Finding the biaxial strain in the (001) plane that gives ZrHfSiGe (Pm) a chosen mean nearest-neighbour distance

For ZrHfSiGe (Pm), we look for the biaxial strain in the (001) plane that gives a mean nearest-neighbour distance of 2.6555 Å, to within 0.0040 Å. Each run is a PET-MAD-S 1.6 calculation in UPET 0.3.1. Only the settings -2, -1, 0, +1 and +2 % are open to calculation, and no values in between can be tried.

Starting at 0 %, we find 2.6183 Å. So far the value is too low. Physics gives a clear hint here: stretching a crystal usually moves its atoms apart. Following that hint, we move to +1 % and obtain 2.6361 Å.

Drawing a straight line through the last two results, we expect the target at roughly +2.1 %. We run at +2 %, the closest available setting, and obtain 2.6537 Å. The search is finished, since this value is close enough to 2.6555 Å. It took three runs.